Question: which of 12 crystals of four elements reaches an elastic constant C11 of 72 GPa, within 9 GPa? I compute candidates one by one using PET-OMAD-S in UPET. Earlier calculations supply the following formation energies for the candidates.

| candidate | formation energy (eV/atom) |
|---|---|
| MgZr2N3Cl (P4/mmm) | -1.57 |
| AlIn2As2P (I-4m2) | -0.27 |
| Hg6Te3Se2S (P3m1) | -0.14 |
| SrAlSiH (P3m1) | -0.47 |
| Al2GaAs2P (I-4m2) | -0.43 |
| AlGa5In2P8 (P3m1) | -0.34 |
| ScTaInC (P6_3mc) | -0.62 |
| YAl2GaN4 (I4/mmm) | -0.94 |
| Ca4In4SbAs3 (R3m) | -0.62 |
| AlGaBiAs (P3m1) | -0.09 |
| Ge4SnTe2Se3 (R3m) | -0.21 |
| AlGa7Sb2As6 (R3) | -0.16 |

For crystals of four elements, earlier results show formation energy and elastic constant C11 mostly moving in opposite directions: a higher formation energy usually means a lower elastic constant C11. I pick candidates accordingly.

1. The first candidate is ScTaInC, and its elastic constant C11 comes out as 229 GPa.
2. Above the target, so the next candidate should have a higher formation energy. AlGaBiAs, at -0.09 eV/atom, gives 78 GPa.

That puts it within the tolerance of the target, so this is the crystal sought, found after two runs.